Search over share of C replaced by B for TiTa2NbC4 (Cmmm), target lattice parameter a 6.2865 Å within 0.0020 Å, using r2SCAN in VASP 6.6.1. Choice of setting is restricted to 0, 6.25, 12.5 and 25 %.

First run at 25 %: 6.3380 Å.

Too high at the first run, which used the outermost setting. The next run therefore uses 6.25 % and gives 6.2923 Å.

Moving further the same way, to 0 %: 6.2862 Å.

This lies within tolerance. No further runs are needed.

The runs described above are listed below in the order they were made.

| share replaced (%) | a (Å) |
|---|---|
| 25 | 6.3380 |
| 6.25 | 6.2923 |
| 0 | 6.2862 |